The target is a minimum direct gap of 3.06 eV, within 0.10 eV, among 11 crystals of space group P-3m1. Each candidate's minimum direct gap is calculated in turn with optB88-vdW in SIESTA. Previous calculations provide the volume per atom for all candidates, as follows:

```json
[
  {"candidate": "Sc2Ge2Se5", "volume per atom (Å³)": 24.141},
  {"candidate": "Mg2ZnO3", "volume per atom (Å³)": 9.802},
  {"candidate": "InAgBr2", "volume per atom (Å³)": 29.191},
  {"candidate": "K2PtF6", "volume per atom (Å³)": 14.334},
  {"candidate": "SnSiO4", "volume per atom (Å³)": 22.921},
  {"candidate": "Lu2O3", "volume per atom (Å³)": 12.997},
  {"candidate": "LuYAl2O6", "volume per atom (Å³)": 11.847},
  {"candidate": "SiGeO4", "volume per atom (Å³)": 19.629},
  {"candidate": "Y2O3", "volume per atom (Å³)": 13.706},
  {"candidate": "KAlMo2O8", "volume per atom (Å³)": 15.724},
  {"candidate": "GeSb4Te7", "volume per atom (Å³)": 32.714}
]
```

Earlier results for crystals of space group P-3m1 point to a rule that holds for most of them: a larger volume per atom goes with a smaller minimum direct gap. The candidates were picked on that basis.

K2PtF6 comes first. The calculation gives 2.37 eV. The result is below the target, so I took Mg2ZnO3, with a smaller volume per atom of 9.802 Å³. It gives 3.13 eV. So this crystal is the one that was wanted, and no further candidates need to be checked.